**Setting the density of states near the Fermi level of Mo (bcc) through the thickness of a film with (110) faces**

At which thickness of a film with (110) faces does the density of states near the Fermi level of Mo (bcc) reach 0.789 states/eV per atom, within 0.002 states/eV per atom? Answered by LDA calculations in CP2K. Settings other than 6.7, 8.9, 11.2 and 13.4 Å cannot be run.

First run at 6.7 Å: 0.973 states/eV per atom. Since the first run already sat at an end of the range and came out too high, the search can only move the other way. 11.2 Å gives 0.793 states/eV per atom. The step went the right way but not far enough. 13.4 Å gives 0.788 states/eV per atom. Done: 13.4 Å gives 0.788 states/eV per atom, close enough to 0.789 states/eV per atom, in three runs.

The runs are collected in the table below, earliest first.

<table>
<tr><th>thickness (Å)</th><th>DOS within 0.2 eV of the Fermi level (states/eV per atom)</th></tr>
<tr><td>6.7</td><td>0.973</td></tr>
<tr><td>11.2</td><td>0.793</td></tr>
<tr><td>13.4</td><td>0.788</td></tr>
</table>